A crystal with a set elastic constant C11 among crystals that contain cadmium

12 crystals that contain cadmium are candidates. Target elastic constant C11: 256.6 GPa, within 8.0 GPa. Each is calculated in turn with MACE-MPA-0 in MACE.

Earlier calculations give the formation energy of each candidate:

```
candidate,structure,formation energy (eV/atom)
MgCdSn2O6,R3,-1.912
Cd2AsBr,P3m1,-0.389
CaZn5CdCo5,P3m1,0.037
BaCd3Te4,Pm-3m,-0.538
ZnCdSi2O6,R3,-2.194
ZnCdO2,P-6m2,-1.213
Mg2ZnCdAgAu,P-6m2,-0.226
ZnCdCu2O4,P4/mmm,-0.815
ScIn3Cd2O8,R-3m,-1.937
Cd2AgAuSb2,R3m,-0.058
Li6ZnCd,R-3m,-0.141
TiCdNiCu,P4mm,-0.152
```

Among crystals that contain cadmium, a higher formation energy has mostly gone with a lower elastic constant C11 in earlier results. The choice follows this.

First candidate: Cd2AgAuSb2, elastic constant C11 76.0 GPa. That is too low, so the next candidate has a lower formation energy: MgCdSn2O6, with -1.912 eV/atom. It gives 258.5 GPa. This crystal lies within tolerance of the target, and the search is complete.